Target: a density of 7.4 g/cm³, within 0.3 g/cm³, among 15 crystals that contain silicon. Each candidate is calculated in turn with LDA in GPAW.

Already available for all candidates is the mean atomic mass, shown below.

```
candidate      structure  mean atomic mass (u)
Pd6Si2Ge           P-62m                    85
Ca2Si       antifluorite                    36
SiGe2           fluorite                    58
PdSi               P2_13                    67
ZnSiAsP       I2_12_12_1                    50
CoNiSiSn            P4mm                    66
TaSi         zinc blende                   105
Si2CO6              C222                    18
SiSn               I-4m2                    73
GaSiGe2              P-1                    61
NaAlSi            P4/nmm                    26
Ti3TaSi4            Pmmm                    55
PdPtSi      half-Heusler                   110
Ta3Si3Ge5C          P3m1                    84
Be2SiSnN4           Ama2                    28
```

For crystals that contain silicon, earlier results link a higher mean atomic mass to a higher density in most cases. The choice of candidates follows that trend. The first candidate is GaSiGe2, and its density comes out as 5.9 g/cm³. Next, SiSn, picked for its higher mean atomic mass of 73 u because the last value was too low. It returns 5.9 g/cm³. The value is below target. A higher mean atomic mass should help, so Ta3Si3Ge5C (mean atomic mass 84 u) was run next and gives 7.2 g/cm³. This is the crystal the search was looking for, so it ends here.